### Finding the share of Hf replaced by Nb that gives ZrHfCN (P3m1) a chosen bulk modulus

At which share of Hf replaced by Nb does the bulk modulus of ZrHfCN (P3m1) come to 264 GPa, within 2 GPa? This is answered with PBE in the unnamed code. The available runs are limited to 0, 33.3, 66.7 and 100 %.

A first run is made at 33.3 %. The result is 239 GPa. This lies below the target. To find the direction, a second run is made at 66.7 %. The result is 251 GPa. This is closer, but still short of the target. The next run goes on to 100 %. It gives 263 GPa. This is within the tolerance. The search ends here.